## Target minimum direct gap in crystals of space group P-3m1 that contain iodine: candidate search

The question is which of 8 crystals of space group P-3m1 that contain iodine reaches a minimum direct gap of 2.8 eV within 0.1 eV. Calculations with PBE+D3(BJ) in GPAW 26.7.0 address one candidate at a time. Known mean atomic mass for all candidates:

```
candidate,mean atomic mass (u)
ZnCd2I6,116.84
CdB2I8,104.48
ZnB2I8,100.20
MgB2I8,96.47
CaPb3I8,139.74
CdI2,122.07
CuI,95.22
CaB2I8,97.90
```

Among crystals of space group P-3m1 that contain iodine, a higher mean atomic mass mostly goes with a larger minimum direct gap, according to earlier results. The search uses this. Candidate 1, CdI2: minimum direct gap 2.3 eV. Below target. CaPb3I8, whose mean atomic mass is higher at 139.74 u, gives 2.8 eV. This is the crystal that was sought. The search ends.